The task is to find the pressure at which In2Se2S (P3m1) has a lattice parameter c of 8.80 Å, within 0.03 Å. Calculations with PBE+D3(BJ) in Quantum ESPRESSO provide the answer. You can run the calculation only at 0, 1.5, 3 and 6 GPa.

A first calculation at 6 GPa gives 8.65 Å. So far the result is too low. We know that pressure usually shortens the lattice parameters. This tells us which side to search, and the next run uses 1.5 GPa, which gives 9.03 Å. A linear estimate from the last two runs points to about 4.2 GPa. You take the closest setting, 3 GPa, and get 8.81 Å. With this result the search is complete.